Tuning the lattice parameter a of TiCoAs (half-Heusler) through the pressure

I wanted to find the pressure at which TiCoAs (half-Heusler) has a lattice parameter a of 5.55 Å (tolerance 0.01 Å), so I ran UPET with PET-OMat-S at several settings. Any run I do has to be at one of 0, 2.5, 5 and 10 GPa, as no other settings are possible.

At 2.5 GPa, the first result was 5.58 Å.

The value so far was too high. Since pressure usually shortens the lattice parameters, I knew which side to go to, and the next run at 10 GPa gave 5.50 Å.

From a linear estimate based on the last two results, the target should lie near 5.3 GPa. I ran the closest available setting, 5 GPa, and got 5.55 Å.

This is close enough to 5.55 Å, and the search ended with that run.